The task is to locate the pressure at which N (Immm) reaches a refractive index at 589 nm with excitons of 1.518, with a tolerance of 0.009. Calculations were done with HSE06+BSE in VASP. The crystal structures had been relaxed with HSE06+D3 before these calculations. Only the following settings can be checked: 0, 1.5, 3 and 6 GPa.

The first run, at 0 GPa, gives 1.397. Too low at the extreme setting means every candidate left lies on one side of it. The next run uses 1.5 GPa and returns 1.471.

A straight line through the last two runs reaches the target at about 2.5 GPa. The nearest available setting is 3 GPa, which gives 1.518. The result meets the target (1.518) within tolerance. Search complete.